We search 13 crystals with the wurtzite structure for a density of 4.18 g/cm³, within 0.10 g/cm³, running PBE+D4 in VASP 6.6.1 on a single candidate at each step. For all candidates, the mean atomic mass is available beforehand, as listed below.

```
candidate  mean atomic mass (u)
GaAs                         72
SiC                          20
InSb                        118
ZnSe                         72
InN                          64
GaSb                         96
CdSe                         96
GaP                          50
AlSb                         74
InAs                         95
BiSb                        165
CdS                          72
BN                           12
```

For crystals with the wurtzite structure, earlier results indicate that the mean atomic mass and the density mostly rise together. The search therefore picks candidates by their mean atomic mass. We start with BiSb, which gives 6.79 g/cm³. The result lies above the target. We move to a lower mean atomic mass and take GaAs (72 u), which yields 5.29 g/cm³. Too high, so we turn to GaP, whose mean atomic mass of 50 u is lower. It gives 4.18 g/cm³. That identifies the crystal in question, which ends the search after three runs.